Tuning the density of Ta5Ag3 (C2/m) by biaxial strain in the (010) plane

For Ta5Ag3 (C2/m), the aim is a density of 14.1 g/cm³ within 0.1 g/cm³, reached by varying the biaxial strain in the (010) plane. The runs use MACE-MPA-0 in MACE. Runs can be carried out at -0.8, 0, +0.8 and +1.6 %, and at no other setting.

The opening run is made at 0 % and gives 14.4 g/cm³. It is known that stretching a crystal usually lowers its density. As the result so far is too high, the search moves to +1.6 %, where the value is 14.1 g/cm³. The result therefore matches the target of 14.1 g/cm³ within the tolerance, and no further runs are needed.